Screening crystals of space group C2 by band gap

Among 11 crystals of space group C2, we look for one with a band gap of 1.93 eV, to within 0.10 eV. Each candidate is calculated in turn, with PBEsol in Quantum ESPRESSO.

From earlier calculations we already know the formation energy of each candidate:

| candidate | formation energy (eV/atom) |
|---|---|
| AuAsP2O7 | -1.507 |
| AlGa2As2P | -0.383 |
| Na2TaNbO6 | -2.590 |
| LaY3Ta2Nb2O16 | -3.292 |
| HfSi2Ge3N8 | -0.695 |
| CrCdSi | 0.199 |
| Ga2Cd4AgAuO8 | -0.997 |
| Al5Ga2As7 | -0.399 |
| K2Hg3Sn2S8 | -0.553 |
| ZrHfSn2Se8 | -0.573 |
| Zn4Hg2Te4SeS | -0.341 |

For crystals of space group C2, earlier results suggest a simple rule: a higher formation energy mostly means a smaller band gap. We follow it here. The first candidate, ZrHfSn2Se8, comes out at 0.85 eV. That is too low, so next we take a crystal with a lower formation energy: AuAsP2O7, whose formation energy is -1.507 eV/atom. It gives 1.99 eV. Close enough to 1.93 eV. This crystal is the one we were after.